The task is set for Si3Sn (R3m). At which share of Si replaced by Ge does its lattice parameter a come to 7.23 Å, within 0.01 Å? Calculations with PBE in the unnamed plane-wave code are used to answer this. Calculations can be carried out at 0, 33.3, 66.7, 83.3 and 100 %, and at no other settings.

First, 100 % is tried. It gives 7.35 Å. Too high a value was returned by the first run. That run had been made at an extreme setting. For this reason the remaining candidates all lie on one side, and 66.7 % is taken next. The result is 7.23 Å. The target of 7.23 Å is therefore reached within the tolerance. The search stops here.